To identify which of 12 crystals that contain oxygen had a minimum direct gap of 4.766 eV within 0.200 eV, the candidates were calculated individually with B3LYP in PySCF. The calculations used structures that had previously been relaxed with PBE.

The table below gives the known mean atomic mass of each candidate.

| candidate | structure | mean atomic mass (u) |
|---|---|---|
| Ca3GeO | Pm-3m | 41.77 |
| ZnO | zinc blende | 40.69 |
| YTlSeO | Pmm2 | 97.06 |
| Ca3PbO | Pm-3m | 68.69 |
| PbTiO3 | P4mm | 60.61 |
| SnSiO4 | F-43m | 35.13 |
| Ca3SiO | Pm-3m | 32.86 |
| SnO2 | Fd-3m | 50.24 |
| SiO2 | Fd-3m | 20.03 |
| Ca3SnO | Pm-3m | 50.99 |
| GeO2 | Fd-3m | 34.88 |
| SiGeO4 | F-43m | 27.45 |

In earlier results for crystals that contain oxygen, crystals whose mean atomic mass was higher mostly had a smaller minimum direct gap. Candidates were chosen with this in mind.

SnO2 was calculated first, and its minimum direct gap was found to be 3.167 eV.

To raise the result, a candidate with a lower mean atomic mass was selected, namely SnSiO4 (35.13 u). It gave 4.803 eV.

With this result the search was complete, as the crystal met the target.